We want to know at what strain along [111] under uniaxial stress the mean nearest-neighbour distance of CsHgBr3 (cubic perovskite) comes to 3.0181 Å, give or take 0.0009 Å. To find out, we run r2SCAN in VASP 6.6.1. You can pick from -3, -2, -1 and 0 %, and no other settings are possible for the runs.

The first setting is 0 %, which gives 3.0372 Å. A value that is too high has to be corrected, and because stretching a crystal usually moves its atoms apart, the correction means going to −2 %. That run gives 3.0246 Å.

The linear estimate from the last two runs is about −3.0 %. At −3 %, the nearest available setting, we get 3.0187 Å. That falls within the tolerance, so the search is finished.